## Locating a target band gap among crystals that contain gallium

The task is to pick, from 16 crystals that contain gallium, a crystal with a band gap of 0.71 eV within 0.04 eV. We calculate the band gap with PBE+D3 in GPAW, one candidate at a time. Before these calculations, all structures were relaxed with r2SCAN.

The following table gives the known mean atomic mass for every candidate.

| candidate | structure | mean atomic mass (u) |
|---|---|---|
| AlGa2In2As5 | Cm | 77.07 |
| Al5Ga3Sb3As5 | Cm | 67.75 |
| GaBSb2 | R3m | 81.01 |
| AlGaBi2 | Pmc2_1 | 128.67 |
| Ga6Sb5As | Cm | 91.84 |
| GaInAg2Se4 | I-4 | 89.52 |
| Al5Ga3Sb7As | P1 | 79.46 |
| Al5Ga3Sb2As6 | Cm | 64.82 |
| GaAlSb2 | Pmc2_1 | 85.06 |
| AlGa2In3Sb6 | C222 | 103.45 |
| Al5Ga3As8 | Cm | 58.97 |
| GaCu6Bi | Pmm2 | 82.50 |
| GaPO4 | I-4 | 27.45 |
| Ga3SbAs2 | P3m1 | 80.13 |
| Al2GaSb2As | Imm2 | 73.69 |
| GaInSb2 | P-4m2 | 107.02 |

Earlier results for crystals that contain gallium show that those with a higher mean atomic mass mostly have a smaller band gap. This guides the choice of the next candidate. The search opens with AlGa2In3Sb6, whose band gap is 0.00 eV. The value lies below the target, so the next candidate should have a lower mean atomic mass. We choose GaInAg2Se4 (89.52 u) and obtain 0.19 eV. Following a straight line through the previous two results leads to a mean atomic mass of about 51.40 u, so the next candidate is Al5Ga3As8, at 58.97 u. It gives 1.10 eV. The last two results, taken along a straight line, point to a mean atomic mass of about 72.06 u. Among those left, Al2GaSb2As with 73.69 u is nearest, and it gives 0.58 eV. From a linear estimate based on the last two candidates, a mean atomic mass of about 70.01 u should meet the target. The nearest remaining crystal is Al5Ga3Sb3As5, with 67.75 u, and its result is 0.32 eV. Against expectation, Al5Ga3Sb3As5 moved away from the target, a reminder that the mean atomic mass is only a rough guide. Being below the target, this points to a lower mean atomic mass, so we try Al5Ga3Sb2As6 at 64.82 u. It yields 0.73 eV. This is the crystal that was sought, so the search ends here.